Which of 14 crystals that contain hydrogen has a mean nearest-neighbour distance of 2.22 Å, within 0.04 Å? I calculate the mean nearest-neighbour distance candidate by candidate with r2SCAN+D3(BJ) in the unnamed plane-wave code.

Known beforehand is the mean atomic mass of each candidate, as listed here:

```
candidate         structure  mean atomic mass (u)
Te3H8C16         P2_12_12_1                  21.6
HgH4C3NCl2              P-1                  29.6
As2TeH4C             P2_1/c                  36.7
ZnH10C10Br4N2        P2_1/c                  20.1
Au5HI4               I4/mmm                 149.3
H3C4O                P2_1/c                   8.4
CdH14C14N2Cl2O          P-1                  12.0
ZnH10C10N2Cl4        P2_1/c                  13.5
H13C14S2N2              P-1                   8.8
H4CN2O             P2_12_12                   7.5
H4SeC9N2               C2/m                  13.7
H9C12S2NO            P2_1/c                   9.9
H4C4NO                 C2/c                   8.2
SnH22C16Br6N2F2         P-1                  17.9
```

For crystals that contain hydrogen, earlier results show the mean atomic mass and the mean nearest-neighbour distance mostly rising together: a higher mean atomic mass, a larger mean nearest-neighbour distance. I choose the candidates with this in mind.

For the first candidate, ZnH10C10Br4N2, the result is 1.34 Å.

Since the result falls short of the target, I choose Au5HI4, with a higher mean atomic mass of 149.3 u. It yields 2.29 Å.

The last value is too high. I continue with As2TeH4C, whose mean atomic mass of 36.7 u is lower, and get 1.60 Å.

Outcome: no crystal found. The window for the mean atomic mass set by the results and the search rule runs from 36.7 u to 149.3 u, and I have no untried candidate inside it. Closest result: Au5HI4, 2.29 Å.